# Finding the strain along [1-100] under uniaxial stress that gives TaVMoC2 (R3m) the wanted volume per atom

Goal: the strain along [1-100] under uniaxial stress that brings the volume per atom of TaVMoC2 (R3m) to 11.651 Å³, within 0.010 Å³. Each run is a calculation with r2SCAN in VASP. For reference, the settings that can be run are 0, +1.5, +3 and +4.5 %. Values in between cannot be computed directly.

The first run, at 0 %, gives 11.477 Å³.
So far the result is too low. It is known that stretching a crystal usually gives it more volume. That points to +3 % as the next setting, and it gives 11.649 Å³.
The target is reached at +3 %, where the value is 11.649 Å³. In total, two runs were made.